Screening crystals that contain germanium for a target elastic constant C11

Among 12 crystals that contain germanium, one with an elastic constant C11 of 292 GPa (tolerance 10 GPa) is sought. Candidates are calculated one after the other with PBE in the unnamed plane-wave code. For each candidate, the mean nearest-neighbour distance is already known from previous calculations. The values are:

| candidate | mean nearest-neighbour distance (Å) |
|---|---|
| Ge4Se3S (Pm-3m) | 2.806 |
| GeSnTeSe (R3m) | 2.867 |
| Ge3N4 (Fd-3m) | 1.945 |
| GeC (R-3m) | 1.791 |
| CdAg2GeSe4 (I-42m) | 2.520 |
| Ge2Pb3C (P3m1) | 2.556 |
| GeSn (zinc blende) | 2.692 |
| Hf2SiGeO8 (I-4) | 1.799 |
| Zr2GeSnO8 (I-42m) | 1.964 |
| GeSnC2 (R3m) | 2.042 |
| Y5Si3Ge (P6_3/mcm) | 2.952 |
| Hf3Ge3N8 (R3) | 1.911 |

Earlier results for crystals that contain germanium show that those with a larger mean nearest-neighbour distance mostly have a lower elastic constant C11. This guides the choice of the next candidate.

The first candidate is CdAg2GeSe4, and its elastic constant C11 comes out as 58 GPa. To bring the value up, we go to a smaller mean nearest-neighbour distance. The candidate GeC, at 1.791 Å, gives 358 GPa. From a linear estimate through the last two results, the target lies near a mean nearest-neighbour distance of 1.951 Å. The closest remaining candidate is Ge3N4, at 1.945 Å, which gives 347 GPa. Since the value is too high, the next candidate is GeSnC2, with a larger mean nearest-neighbour distance of 2.042 Å. Its result is 292 GPa. The search is complete after four runs, with this crystal as the result.